The aim is to find, among 10 crystals of space group I-42m, a crystal with a formation energy of −0.310 eV/atom within 0.030 eV/atom. Candidates are calculated one after another with r2SCAN in the unnamed plane-wave code.

The candidates and their known values of the mean atomic mass are given below.

\begin{tabular}{lr}
\hline
candidate & mean atomic mass (u) \\
\hline
CdAg2GeSe4 & 89.58 \\
ZnCu2PbS4 & 65.99 \\
SrLaNb2O6 & 50.83 \\
Cu2HgSiTe4 & 108.27 \\
Ag2HgSnSe4 & 106.37 \\
Zn2GaCuS4 & 49.03 \\
NaZn2AlTe4 & 86.39 \\
MgCu2GeTe4 & 91.80 \\
W3P & 145.62 \\
GaCd2CuS4 & 60.79 \\
\hline
\end{tabular}

Earlier results indicate that, for crystals of space group I-42m, the formation energy is mostly higher where the mean atomic mass is higher. The choice of candidates follows this pattern. The search begins with SrLaNb2O6. Its formation energy is −3.053 eV/atom. To bring the value up, the search moves to a higher mean atomic mass. With 145.62 u, W3P is chosen, and it gives −0.111 eV/atom. To bring the value down, the search moves to a lower mean atomic mass. With 108.27 u, Cu2HgSiTe4 is chosen, and it gives −0.150 eV/atom. This is too high, so a crystal with a lower mean atomic mass is tried next: Ag2HgSnSe4, whose mean atomic mass is 106.37 u. It gives −0.292 eV/atom. This is the crystal that was sought, and no further candidates need to be checked.